Which of 10 crystals of three elements has a minimum optical phonon frequency of 48 cm⁻¹, within 3 cm⁻¹? We calculate the minimum optical phonon frequency with PET-MAD-S 1.6 in UPET, one candidate after another.

Earlier calculations give the bulk modulus of each candidate, as the following table lists.

\begin{tabular}{lr}
\hline
candidate & bulk modulus (GPa) \\
\hline
Ti2AlRu (P3m1) & 124.8 \\
YSc4N5 (Immm) & 181.2 \\
ZnSiN2 (R-3m) & 249.3 \\
HgGeTe2 (R-3m) & 49.1 \\
Cs3BrCl2 (P-6m2) & 13.6 \\
Mg3ZnSe4 (R-3m) & 68.6 \\
CsRbCl2 (P4/mmm) & 18.1 \\
TaRuP2 (Pmm2) & 200.7 \\
AlIn5As6 (P-4m2) & 57.7 \\
SrZnF4 (Cmc2\_1) & 72.0 \\
\hline
\end{tabular}

Earlier results establish a rule that holds for crystals of three elements: the bulk modulus and the minimum optical phonon frequency mostly rise together. This rule steers the search.

1. The search starts at YSc4N5, whose minimum optical phonon frequency is 154 cm⁻¹.
2. The result is too high. A lower bulk modulus points to Cs3BrCl2, with 13.6 GPa, and the calculation gives 36 cm⁻¹.
3. From a linear estimate through the last two results, the target lies at a bulk modulus of about 30.6 GPa. The closest remaining crystal, CsRbCl2 (18.1 GPa), gives 46 cm⁻¹.

This crystal is the one the search looks for, so it ends here.